The task is to find, among 13 crystals of space group P4/mmm that contain fluorine, a crystal whose longitudinal speed of sound is 4.91 km/s within 0.09 km/s. Each candidate is calculated in turn with PET-MAD-S 1.6, using UPET.

The mean nearest-neighbour distance of every candidate is already known from earlier calculations. The table lists these values.

```
candidate  mean nearest-neighbour distance (Å)
TaSF2                                     2.11
CaHgF4                                    2.37
Na2BrF                                    2.72
GaH2F                                     1.76
Rb2ClF                                    3.12
K2ClF                                     2.97
CsWN2F                                    2.21
RbMg2TlF6                                 2.20
Li2ClF                                    2.30
K2AlF5                                    2.05
Na2ClF                                    2.60
SnPbF4                                    2.53
NaAgF2                                    2.40
```

Earlier results hold a useful trend for crystals of space group P4/mmm that contain fluorine. Their longitudinal speeds of sound mostly fall as their mean nearest-neighbour distances rise, so a larger mean nearest-neighbour distance points to a lower longitudinal speed of sound, and this guides the choice. We start with SnPbF4 and obtain 4.01 km/s. Too low, so we move to a smaller mean nearest-neighbour distance. For RbMg2TlF6, with 2.20 Å, the result is 4.89 km/s. Its value matches the target of 4.91 km/s within the tolerance, so this is the crystal we were looking for.